## Searching crystals that contain nitrogen for a chosen mean nearest-neighbour distance

Here are 11 crystals that contain nitrogen. We want one whose mean nearest-neighbour distance comes to 1.8580 Å, within 0.0100 Å. Candidates are calculated one after another with LDA in the unnamed code. The mean atomic mass of each candidate is known in advance, as the table shows:

```
candidate     structure  mean atomic mass (u)
Ga2SbN3            P3m1                    51
Ge3N4              P31c                    39
MgBe2N2           P-3m1                    14
Zr2MoN3            Immm                    53
Sc2AlInN4          Pmmm                    36
GaAl3N4            Amm2                    26
Sc3TiN4           Pm-3m                    30
TiNbN2         I4_1/amd                    42
AlBSbN            P-6m2                    43
AlN            P4_2/mnm                    20
Al4Ga2As3P2N         Cm                    46
```

The choice of candidates draws on a trend seen in crystals that contain nitrogen. There, a higher mean atomic mass mostly goes with a larger mean nearest-neighbour distance. First up is Zr2MoN3, with a result of 2.2011 Å. This is above the target. A candidate with a lower mean atomic mass should help, and GaAl3N4 has one, at 26 u. Its result is 1.8643 Å. This crystal matches 1.8580 Å closely enough. The search is over.